At which biaxial strain in the (010) plane does KBa4Sb3O (I4/mcm) reach a volume per atom of 36.5 Å³, within 0.1 Å³? I worked this out with SevenNet-l3i5 calculations in SevenNet 0.13.0. The setup allows runs at -2.25, -1.5, -0.75 and 0 %, but not at any other setting.

The first run, at 0 %, gave 37.5 Å³. With the current value too high, and given that stretching a crystal usually gives it more volume, the sensible next step was -1.5 %. It produced 36.8 Å³. The last two runs, joined by a straight line, point to roughly -2.14 %. I used -2.25 %, the closest available, and it gave 36.5 Å³. This lands close enough to the target of 36.5 Å³, and the search ended after three runs.